We look for an effective electron mass of 0.280 mₑ, to within 0.005 mₑ, among 8 crystals that contain indium, calculating the candidates one by one with PBEsol in VASP 6.6.1. The crystal structures had been relaxed with r2SCAN before these calculations. For each candidate, the band gap is available from previous calculations and is listed below.

| candidate | band gap (eV) |
|---|---|
| ScInO3 (R-3c) | 1.92 |
| YSc2In2N5 (Imm2) | 0.94 |
| LuInO3 (R-3c) | 1.35 |
| Al5InSbAs3P2 (P1) | 1.19 |
| ScInN2 (P3m1) | 1.40 |
| AlInO3 (R-3c) | 2.13 |
| GaInO3 (R-3c) | 1.46 |
| Al3InSb2P2 (R3m) | 0.42 |

Earlier results for crystals that contain indium show that those with a larger band gap mostly have a larger effective electron mass, and we use this to guide the choice.

Al5InSbAs3P2 goes first, with an effective electron mass of 0.151 mₑ.

The value is too low. AlInO3 has a larger band gap, namely 2.13 eV, so it comes next, giving 0.280 mₑ.

Its value matches the target of 0.280 mₑ within the tolerance, so this is the crystal the search was meant to find.